The goal is a crystal with a band gap of 2.469 eV, within 0.100 eV, from among 10 crystals that contain indium. Each candidate is computed separately using SCAN in VASP 6.6.1. The geometries come from an earlier relaxation with PBEsol. Known values of mean atomic mass for the candidates are listed below.

| candidate | mean atomic mass (u) |
|---|---|
| ScAl4InN6 (Cm) | 29.31 |
| AlIn2Sb3 (I-4m2) | 103.65 |
| In5SbP4 (I-4m2) | 81.98 |
| InCd2 (I4/mmm) | 113.21 |
| Zr4AlInN2 (P-6m2) | 66.84 |
| LuGa2InO6 (P-3m1) | 52.52 |
| AlIn3As3P (Pm) | 78.40 |
| GaIn3P4 (P3m1) | 67.26 |
| Ga2InSb2P (I-4m2) | 88.13 |
| In7As2P3N2 (Imm2) | 76.75 |

The choice is guided by earlier results for crystals that contain indium. In these, a higher mean atomic mass mostly accompanies a smaller band gap.

InCd2 is calculated first and gives a band gap of 0.000 eV. To raise the value, a candidate with a lower mean atomic mass is taken: LuGa2InO6, at 52.52 u. The result is 2.448 eV. The search is complete. This crystal is the one that was looked for.